This search concerned the biaxial strain in the (100) plane needed for ZrTi3Si4 (Pm) to reach a mean nearest-neighbour distance of 2.4868 Å, within 0.0030 Å. The mean nearest-neighbour distance was calculated with PBE, using the unnamed code. Runs could be performed only at -2.4, -1.2, 0, +1.2 and +2.4 %.

The first run, at 0 %, gave 2.5182 Å.

At this stage the result was too high. It is known that stretching a crystal usually moves its atoms apart, so the search moved to -2.4 %. There the value was 2.4848 Å. That value was close enough to 2.4868 Å, and no further runs were made. In total the search took two runs.